Using PBEsol+SOC in VASP, we look for the biaxial strain in its plane that brings the band gap of WMoS4 (single layer) to 1.38 eV, within 0.01 eV. The geometries used here come from an earlier relaxation with PBEsol. Keep in mind, though, that runs are possible at 0, +0.75, +1.5 and +2.25 % and nowhere in between.

We start at 0 %, which gives 1.66 eV.

The first run lay at the limit of the available settings, and its value is too high. Of the settings left, +0.75 % is taken next. The result is 1.59 eV.

That moved the right way but not far enough, so we go further, to +2.25 %, and get 1.38 eV.

That result is within the tolerance, and the search ends.